### Selecting one of the crystals that contain tellurium by its density

The task: find, among 11 crystals that contain tellurium, one with a density of 4.7 g/cm³, to within 0.1 g/cm³. Each candidate is calculated separately with MACE-MPA-0+D3(BJ) in MACE 0.3.16. For every candidate, we already know the mean atomic mass:

```
candidate	structure	mean atomic mass (u)
Al4TeSe2S	P3m1	53.2
BiSb3Te3Se3	Cm	119.4
Ga4TeSe2S	P3m1	74.6
GePTe3	R-3	97.3
CdPbTeSe	P3m1	131.5
ZnTe	P6_222	96.5
In4TeSe2S	P3m1	97.1
Ga3InTeS3	P3m1	68.5
Bi2Te2S	Cm	141.0
Ga3In3TeSe5	Cm	89.7
Ga8Te2Se3S3	P3m1	71.6
```

For crystals that contain tellurium, a higher mean atomic mass mostly means a higher density. We use this to choose the next candidate.

We start with Ga3InTeS3. The result is 4.5 g/cm³. Since the result is too low, we choose a crystal with a higher mean atomic mass. This is Ga8Te2Se3S3, at 71.6 u. Its result is 4.8 g/cm³. So the search ends with this crystal, close enough to 4.7 g/cm³.